Fe2Ni4PdPt (Pmmm): search over biaxial strain in the (001) plane for a target volume per atom

I am searching for the biaxial strain in the (001) plane that brings the volume per atom of Fe2Ni4PdPt (Pmmm) to 12.45 Å³, within 0.03 Å³. Each run is a PET-OMat-S calculation in UPET. Runs are possible at -2, -1, 0, +1 and +2 % and at no other setting.

I started at 0 % and got 12.34 Å³. Result is too low. From physics, stretching a crystal usually gives it more volume. Next I ran +2 %, and it gave 12.55 Å³. A straight line through the last two runs reaches the target at about +1.0 %. The nearest setting available is +1 %, which gives 12.45 Å³. This is within tolerance, so the search ends after three runs.